Task: among 13 films with (010) faces, find one whose ionisation energy is 6.397 eV, within 0.090 eV. The ionisation energy comes from r2SCAN calculations in VASP, done one at a time.

The band gap of each candidate is known from earlier calculations:

| candidate | crystal structure | film | band gap (eV) |
|---|---|---|---|
| AlGaAsP(010) | Cm | 17.7 Å | 1.333 |
| FeAsSe(010) | P2_1/c | 5.8 Å | 0.276 |
| MgZn2CdS4(010) | Cm | 5.9 Å | 3.046 |
| AlGaIn2P4(010) | Cm | 8.0 Å | 1.671 |
| ZnHg2Te3(010) | Imm2 | 13.8 Å | 0.908 |
| HfSiO4(010) | Cmmm | 9.8 Å | 1.656 |
| Ga3InAs2P2(010) | Cm | 8.0 Å | 1.439 |
| CsBaI3(010) | Pnma | 10.5 Å | 4.182 |
| Al3GaIn2As3P3(010) | Cm | 12.1 Å | 1.503 |
| Al3Ga2P5(010) | Cm | 5.8 Å | 0.735 |
| Al3AsPN(010) | Imm2 | 7.4 Å | 1.107 |
| GaIn2Sb2As(010) | Imm2 | 13.3 Å | 0.251 |
| LiCoF4(010) | P2_1/c | 4.8 Å | 1.126 |

Earlier results for films with (010) faces show that those with a larger band gap mostly have a higher ionisation energy. This guides the choice of the next candidate.

1. First comes Al3Ga2P5(010), with an ionisation energy of 5.764 eV.
2. Too low. The search moves to a larger band gap and takes Ga3InAs2P2(010) (1.439 eV). Its result is 5.379 eV.
3. The rule of thumb fails for Ga3InAs2P2(010), whose result moved away from the target. The band gap is only part of the picture. The search goes on. Since the value is too low, MgZn2CdS4(010) is chosen next for its larger band gap, 3.046 eV. It gives 6.382 eV.

That matches the target of 6.397 eV, so this is the crystal sought. The search stops here.